How the maximum zone-centre phonon frequency without LO shift of Al2O3 (R-3c) depends on biaxial strain in the (0001) plane: status of the search

The aim of this search is the biaxial strain in the (0001) plane that brings the maximum zone-centre phonon frequency without LO shift of Al2O3 (R-3c) to 725.10 cm⁻¹ within 2.00 cm⁻¹. All runs use SevenNet-0+D3(BJ) in SevenNet 0.13.0. I can only run calculations at the following settings: -0.8, 0, +0.8 and +1.6 %.

My first calculation was at 0 %. The result is 736.70 cm⁻¹. The value is above the target, and with a single point I cannot tell which way to move. I tried +0.8 % next and got 724.89 cm⁻¹. Since this is within the tolerance, no further runs were needed.